For AlBiO3 (cubic perovskite), a change in volume per atom of -1.0 % is targeted, with a tolerance of 0.1 %. The pressure is varied, and each setting is calculated with PBEsol in ABINIT 10.8.3. The search is restricted to 2, 4, 6 and 8 GPa, since runs are possible at these settings alone.

A first calculation is made at 8 GPa. It yields -3.6 %.

The first run was made at an extreme setting. Its result was too low. This left only the settings on one side as candidates. The next choice was 6 GPa, which gave -2.7 %.

Following a straight line through the two latest results, the target should lie near 2.2 GPa. The run is made at 2 GPa and yields -1.0 %.

With this result, the target of -1.0 % is met within the tolerance. The search is complete.